## Locating the strain along [001] under uniaxial stress that gives NaCl (rock salt) a chosen minimum direct gap

This brief seeks the strain along [001] under uniaxial stress that brings the minimum direct gap of NaCl (rock salt) to 5.161 eV within 0.004 eV, using PBE in Elk 10.4.9. Structures come from an earlier relaxation with PBEsol. The choice of setting is confined to -1, 0, +1 and +2 %.

The search starts at 0 %, which gives 5.194 eV. As the value is too high and the direction is not yet known, the next run is at -1 %. It yields 5.218 eV. From the last two runs, a linear estimate places the target at roughly +1.4 %. The run at +1 %, the nearest setting, yields 5.162 eV. The result is close enough to the target, and no further runs are needed.